Which of 13 crystals that contain zinc has a minimum direct gap of 4.0 eV, within 0.1 eV? To answer this, the minimum direct gap was calculated one candidate at a time using HSE06 in the unnamed plane-wave code. From earlier calculations, the volume per atom is available for every candidate, as shown in the following table.

\begin{tabular}{lrr}
\hline
candidate & structure & volume per atom (Å³) \\
\hline
Zn2AlAgTe4 & I-42m & 29.9 \\
Zn6SeS5 & P-62m & 17.0 \\
Mg2ZnC3N6 & C2/m & 10.9 \\
ZnAg2GeSe2S2 & Fmm2 & 23.4 \\
Cu2ZnSnS4 & I-4 & 20.2 \\
Zn2SeS & P-4m2 & 21.5 \\
ScZnAsSe & R3m & 26.0 \\
ZnGeO3 & Pnma & 9.2 \\
MgZn2Hg2Te5 & I-4m2 & 32.4 \\
MgZn3C4N8 & R-3m & 10.8 \\
NaZn2AlTe4 & I-42m & 31.5 \\
HfZnCu2Se4 & I-4 & 23.5 \\
ZnGeP2 & I-42d & 20.1 \\
\hline
\end{tabular}

Earlier results for crystals that contain zinc show that those with a larger volume per atom mostly have a smaller minimum direct gap, and this trend was used to guide the choice of candidates.

I started with NaZn2AlTe4, and its minimum direct gap comes out as 2.1 eV. Because the last result is too low, ZnGeP2 was taken next, as its volume per atom of 20.1 Å³ is smaller, and the calculation gives 2.1 eV. The result is too low, which points to a smaller volume per atom. The next candidate is therefore MgZn3C4N8, with a volume per atom of 10.8 Å³, and it gives 3.9 eV. This value is sufficiently close to the target, so this crystal is the one the search was aiming for.